The question here is which share of As replaced by P brings the lattice parameter a of Al3Ga2InAs6 (Cm) to 14.9774 Å, within 0.0080 Å. I ran GFN1-xTB in tblite 0.8.0 to find it. The available runs cover 0, 16.7, 66.7 and 83.3 % and nothing in between.

The first run, at 16.7 %, gives 14.9336 Å. The value is too low. With a single run I cannot tell the direction, so I make a second run at 66.7 %, which gives 14.8282 Å.

That moved away from the target. I switch to 0 %, on the other side, and get 14.9796 Å. That is close enough, so no further runs were needed.